The search described below seeks the pressure at which Bi (P4/nmm) has a lattice parameter a of 4.4912 Å, within 0.0050 Å, with every run done with MACE-MPA-0 in MACE 0.3.16. Runs are available at 0, 0.5, 1, 1.5 and 2 GPa and at no other settings, which means the setting in question can only be one of these.

Starting at 0.5 GPa, the calculation gives 4.5659 Å. It is known that pressure usually shortens the lattice parameters. With the current value too high, this pointed the search toward 1 GPa, and the run there gave 4.5397 Å. A straight line through the last two runs reaches the target at about 1.93 GPa, so the nearest available setting, 2 GPa, is taken next and gives 4.4941 Å. That is close enough to 4.4912 Å to fall within the tolerance, and no further runs were needed.

Each run mentioned above appears in the table that follows, listed in the sequence in which it was made.

| pressure (GPa) | a (Å) |
|---|---|
| 0.5 | 4.5659 |
| 1 | 4.5397 |
| 2 | 4.4941 |